# CdS (zinc blende): entropy at 298 K as controlled by share of S replaced by Se

The question addressed here is what share of S replaced by Se gives CdS (zinc blende) an entropy at 298 K of 41.7 J/(K·mol of atoms), to within 0.3 J/(K·mol of atoms). Each step is a calculation with PET-OMAD-S, carried out in UPET 0.3.1. The available settings are limited to 0, 25, 50, 75 and 100 %.

At 100 %, the starting point, the result is 43.3 J/(K·mol of atoms). The first run used a setting at one end of the available range, and its value was too high. Only settings on one side therefore remain, and the next is 75 %, which gives 41.8 J/(K·mol of atoms). That lies close enough to 41.7 J/(K·mol of atoms), and the search stops after two runs.